## A crystal with the wanted net spin moment per atom among crystals of space group Amm2

To find which of 10 crystals of space group Amm2 reaches a net spin moment per atom of 0.112 μB (within 0.009 μB), I calculated candidates one after the other using PBE in CP2K 2026.2. I have listed the mean nearest-neighbour distance for every candidate below, as known from earlier calculations.

```
candidate	mean nearest-neighbour distance (Å)
CaVSeO2	2.1267
BaSrRu2O6	2.1399
FeNiB2	1.9613
Zr3VCN3	2.2238
Ti2Nb3C2N3	2.2132
Ba4Nb2AlFeO12	2.1368
TaMnH	1.8918
CdCuSn2O4	2.1178
Co2Pt4Ge3	2.4484
Hf3VCN3	2.2071
```

Earlier results for crystals of space group Amm2 show that those with a larger mean nearest-neighbour distance mostly have a smaller net spin moment per atom, so I used that to guide the choice.

The first candidate was CdCuSn2O4, and its net spin moment per atom came out as 0.125 μB. Since the result was too high, I moved to a crystal with a larger mean nearest-neighbour distance, Ba4Nb2AlFeO12 (2.1368 Å), and got 0.250 μB. Contrary to the rule of thumb, Ba4Nb2AlFeO12 ended up further from the target, so other things besides the mean nearest-neighbour distance matter too. With the result too high, Zr3VCN3 came next because of its larger mean nearest-neighbour distance (2.2238 Å). It gave 0.120 μB. That matches the target of 0.112 μB, so the search among the crystals ended here after three runs.